At which biaxial strain in the (0001) plane does the mean nearest-neighbour distance of Al5As2P3 (R3m) reach 2.400 Å, within 0.001 Å? Calculations with PET-MAD-S 1.6 in UPET 0.3.1 answer this. Only the settings 0, +1.5, +3 and +4.5 % are available for calculation.

The first run, at 0 %, gives 2.389 Å.

The value so far is too low. Since stretching a crystal usually moves its atoms apart, the next run moves to +3 %, which gives 2.407 Å.

A linear estimate from the last two results points to about +1.8 %. We run the closest setting, +1.5 %, and get 2.400 Å.

That is within the tolerance, so the search stops here.